**Choosing among crystals that contain nitrogen by their effective hole masses**

Problem: find a crystal among 11 crystals that contain nitrogen with an effective hole mass of 0.51 mₑ, within 0.03 mₑ. Method: calculate the effective hole mass with LDA in VASP, candidate by candidate.

For each candidate the minimum direct gap is already known from earlier calculations:

```
candidate         minimum direct gap (eV)
Al5BPN5 (P3m1)                        1.6
MgGeN2 (Pna2_1)                       3.0
Hf5SiN8 (I-4)                         1.8
AlBN2 (R-3m)                          3.6
Sc2InN3 (C2/m)                        1.0
Sc3In2N5 (Immm)                       1.0
ScAl2GaN4 (P3m1)                      2.9
ScGa2N3 (I-4m2)                       2.4
ZnGeN2 (R-3m)                         1.1
CaSiN2 (I-42d)                        4.1
B2PN (P-4m2)                          0.4
```

Among crystals that contain nitrogen, a larger minimum direct gap mostly goes with a larger effective hole mass, according to earlier results. We use this to choose the next candidate. First, AlBN2 is calculated. The result is 0.69 mₑ. Too high. A smaller minimum direct gap should help, so the next candidate is MgGeN2, with a minimum direct gap of 3.0 eV. It gives 0.59 mₑ. A linear estimate based on the last two results points to a minimum direct gap of about 2.5 eV. We take ScGa2N3, whose minimum direct gap of 2.4 eV is closest among those left, and get 0.95 mₑ. Contrary to expectation, the result for ScGa2N3 lies further from the target. The minimum direct gap is only a rough guide, and we continue. Since the value is too high, we choose Sc2InN3, whose minimum direct gap is smaller, at 1.0 eV. Its result is 0.52 mₑ. Sc2InN3 meets the target with 0.52 mₑ, after four runs.